Using PBEsol in the unnamed plane-wave code, we calculate the defect formation energy of 10 tantalum vacancies in crystals that contain silicon one at a time until one reaches 1.93 eV, within 0.08 eV.

Earlier calculations provide the outward shift of the neighbours for all of the candidates, summarised in the table that follows.

| candidate | crystal structure | defect | mean outward shift of neighbours (Å) |
|---|---|---|---|
| Ta5Si3 | P6_3/mcm | Ta vacancy (8-fold site), cell of 31 atoms | -0.102 |
| Ta6AlSiC4 | P-6m2 | Ta vacancy (site 3 of 3), cell of 47 atoms | 0.029 |
| HfTa2Si6 | C222 | Ta vacancy, cell of 35 atoms | -0.059 |
| TaWSi4 | Cmmm | Ta vacancy, cell of 35 atoms | -0.080 |
| Zr2TaCo2Si3 | Cmc2_1 | Ta vacancy, cell of 47 atoms | -0.033 |
| TaSi2C3 | P3m1 | Ta vacancy (site 1 of 2), cell of 47 atoms | 0.069 |
| TaNb2SiC4 | P3m1 | Ta vacancy, cell of 31 atoms | 0.052 |
| TaSi2 | P6_222 | Ta vacancy, cell of 26 atoms | -0.073 |
| Ta2SiGe | Pmm2 | Ta vacancy (next to 4 Ge, 2 Si and 6 Ta), cell of 31 atoms | -0.081 |
| TiTaSi4 | F222 | Ta vacancy, cell of 47 atoms | -0.088 |

Among tantalum vacancies in crystals that contain silicon, a larger outward shift of the neighbours has mostly gone together with a higher defect formation energy in earlier results, and the search makes use of this.

1. The first candidate is the Ta vacancy in HfTa2Si6, and its defect formation energy comes out as 4.19 eV.
2. This is too high, so a crystal with a smaller outward shift of the neighbours is chosen next: the Ta vacancy in Ta5Si3, with an outward shift of the neighbours of -0.102 Å. It gives 1.97 eV.

That crystal meets the target within the tolerance, so the search concludes here, having taken two runs.